At which strain along [100] under uniaxial stress does the uniaxial stress of Si2GeO6 (C2) come to 1.42 GPa, within 0.20 GPa? Calculations with PBE in VASP 6.6.1 answer the question. A run is possible at -2.4, -1.2, +1.2 and +2.4 %, and at no setting in between or beyond.

A first run at -2.4 % returns -1.54 GPa. The value so far is too low. Since more stretching needs more tensile stress, the search moves to -1.2 %, which gives -0.74 GPa.

A straight line through the two latest runs hits the target at roughly +2.0 %. At +2.4 %, the nearest available setting, the result is 1.55 GPa. That matches the target of 1.42 GPa within the tolerance, and the search ends after three runs.